**Finding a target ionisation energy among sheets that contain chlorine**

Candidates: 10 sheets that contain chlorine. Target: an ionisation energy of 8.087 eV, within 0.020 eV. Method PBE+D3(BJ), code CP2K, one candidate per run.

Candidates and their band gap, from prior calculations:

| candidate | form | band gap (eV) |
|---|---|---|
| CaHgCl4 | single layer | 2.610 |
| CaCdCl4 | single layer | 4.137 |
| CaMgCl4 | single layer | 5.444 |
| LiInCl4 | single layer | 3.433 |
| LiGaCl4 | single layer | 3.280 |
| CdGeCl6 | single layer | 2.438 |
| CdCl2 | 2 layers | 3.734 |
| CaZnCl4 | single layer | 4.203 |
| Ga2Te2ICl | 4 layers | 1.462 |
| MgCdCl4 | single layer | 4.169 |

Trend from earlier results, limited to sheets that contain chlorine: larger band gap, mostly higher ionisation energy. Candidates are picked accordingly.

Run 1 is CaZnCl4. Its ionisation energy is 8.111 eV. Too high. The next choice is MgCdCl4, whose band gap is smaller at 4.169 eV. It yields 8.163 eV. The result for MgCdCl4 lies further from the target, although the band gap suggested otherwise. The search continues with this in mind. To bring the value down, CaCdCl4 is taken next, with a smaller band gap of 4.137 eV. It gives 8.257 eV. Against expectation, CaCdCl4 moved the result away from the target. The band gap is a rough guide only. Since the value is above the target, a candidate with a smaller band gap follows: CdCl2, at 3.734 eV. Result: 8.074 eV. This is the crystal that was looked for, after four runs.